Using PBE+D3(BJ) in VASP, we determine at which biaxial strain in the (0001) plane the effective hole mass of WMoS4 (P-6m2) comes to 0.712 mₑ, within 0.020 mₑ. Calculations are available only at the following settings: -3, -1.5, 0, +1.5 and +3 %.

A first calculation at 0 % yields 0.674 mₑ. This is too low, and with only one run it is not yet clear which way to go. A second run is therefore made at −3 %, giving 0.838 mₑ. The target lies between the results at −3 % and 0 %, so the next run is at −1.5 %, between the two. It gives 0.752 mₑ. Between −1.5 % and 0 %, two adjacent settings, the computed value passes 0.712 mₑ, but neither result is within the tolerance. 0 % is the closer one, with 0.674 mₑ. Interpolating linearly, the target would be reached at about −0.7 %.